We want the volume per atom of Mg2ZrO4 (Imma) to come to 11.87 Å³, within 0.01 Å³, by changing the strain along [010] under uniaxial stress. Calculations with PBEsol in VASP show when it does. Keep in mind that runs can be done at 0, +1, +2 and +3 % and nowhere in between.

A first run at +1 % gives 11.83 Å³. So far the result is too low. We know that stretching a crystal usually gives it more volume, so we move to +3 % and get 11.92 Å³. A linear estimate from the last two runs points to about +1.9 %, so we run at +2 %, the closest setting, and get 11.87 Å³. This meets the target within the tolerance, and the search ends.